The question for TiBrN (Pmmn) is which biaxial strain in the (001) plane puts its maximum zone-centre phonon frequency without LO shift at 625 cm⁻¹, allowing 4 cm⁻¹ either way. We find out with PBE+D3(BJ) calculations in VASP. Calculations were possible only at -1.5, -0.75, 0, +0.75 and +1.5 %.

The first run, at -0.75 %, gives 662 cm⁻¹. The value is above the target. With only one run we cannot tell which direction helps, so we try -1.5 % as well, which gives 681 cm⁻¹. A straight line through the last two runs reaches the target at about +0.71 %. The nearest available setting is +0.75 %, which gives 625 cm⁻¹. That is close enough to the target of 625 cm⁻¹, and the search stops after three runs.